Which pressure gives Sr6TeCN2 (P4/mmm) the desired lattice parameter c

For Sr6TeCN2 (P4/mmm), we search for the pressure that gives a lattice parameter c of 10.10 Å within 0.02 Å. The runs use PBEsol in VASP. Calculations are available only at 0, 1.5, 3 and 6 GPa.

Run one uses 3 GPa and gives 9.92 Å.

So far the value is too low. The next setting is 0 GPa, chosen because pressure usually shortens the lattice parameters. It gives 10.09 Å. This value is close enough to 10.10 Å. The search is complete after two runs.